Goal: a volume per atom of 19.69 Å³ for WSe2 (P6_3/mmc), within 0.06 Å³, by tuning the biaxial strain in the (0001) plane. Calculations: r2SCAN+D3(BJ)-ATM in the unnamed plane-wave code. My runs have to be done at one of -3.6, -2.4, -1.2 and 0 %.

First setting tried: 0 %. Result: 20.82 Å³. So far the result is too high. I know that stretching a crystal usually gives it more volume, so the next setting to try was -1.2 %. It gave 20.43 Å³. Drawing a straight line through the last two points puts the target near -3.5 %. At -3.6 %, the nearest available, the result is 19.66 Å³. Good enough: the result is within tolerance, and I made three runs in total.